**Finding the share of Cl replaced by Br that sets the Poisson's ratio of Mg4AsCl5 (P-62m)**

This search finds the share of Cl replaced by Br for which the Poisson's ratio of Mg4AsCl5 (P-62m) equals 0.371 within 0.001. Calculations: PET-OMAD-S+D3(BJ), UPET. Calculations exist for 0, 60, 80 and 100 % and for no other settings.

At 100 %, the first run gives 0.388. The first run used an end setting and gave a value that was too high. Only settings on one side remain. The next is 60 %, which gives 0.371. The value is close enough. The search ends after two runs.